### Share of Cr replaced by W needed for a given mean nearest-neighbour distance in Cr (bcc)

This entry records a search for the share of Cr replaced by W at which Cr (bcc) attains a mean nearest-neighbour distance of 2.708 Å to within 0.010 Å, using PBEsol in Quantum ESPRESSO. Calculations for this entry are available only at 0, 25, 50, 75 and 100 %.

The first run, at 0 %, gives 2.437 Å. The opening run sat at the end of the available range and fell short of the target. Only one direction is left to try, so 25 % follows, with a result of 2.523 Å.

A straight line through the last two runs reaches the target at about 79 %. The nearest available setting is 75 %, which gives 2.670 Å. The last step went the right way but not far enough, so the next run is at 100 %, further on, and gives 2.730 Å. The search ends without a setting inside the tolerance. The target of 2.708 Å lies between the results for 75 % and 100 %, which are neighbours among the available settings, but both miss it. The closest is 100 %, with 2.730 Å. Interpolating linearly between them places the target at roughly 91 %.